We search 8 tellurium-doped crystals that contain sulfur for a gap between filled and empty levels of 1.34 eV, within 0.04 eV. One candidate is calculated at a time, with GFN1-xTB in tblite. Earlier calculations provide the distance to the site's neighbours for all candidates, as listed here.

| candidate | crystal structure | defect | mean distance to neighbours (Å) |
|---|---|---|---|
| TiSeS | – | Te-doped, sheet, cell of 36 atoms | 2.739 |
| ZrSeS | Imma | Te-doped, cell of 24 atoms | 2.912 |
| WS2 | P6_3/mmc | Te-doped, cell of 24 atoms | 2.711 |
| WSeS | R3m | Te-doped, cell of 36 atoms | 2.711 |
| W2Mo2SeS7 | P3m1 | Te-doped, cell of 48 atoms | 2.711 |
| WMoSe2S2 | P3m1 | Te-doped, cell of 48 atoms | 2.726 |
| W2SeS3 | P3m1 | Te-doped, cell of 24 atoms | 2.712 |
| Pt3Se4S2 | – | Te-doped, sheet, cell of 27 atoms | 2.651 |

Among tellurium-doped crystals that contain sulfur, a larger distance to the site's neighbours mostly goes with a smaller gap between filled and empty levels. Earlier results show this, and the search uses it.

Candidate 1 is Te-doped WS2, with a result of 1.56 eV. Above the target, so we move to a larger distance to the site's neighbours. Te-doped WMoSe2S2 has 2.726 Å and gives 0.96 eV. This falls short. The next candidate, Te-doped W2SeS3, has a smaller distance to the site's neighbours of 2.712 Å. Its result is 1.35 eV. This crystal meets the target of 1.34 eV. The search ends here.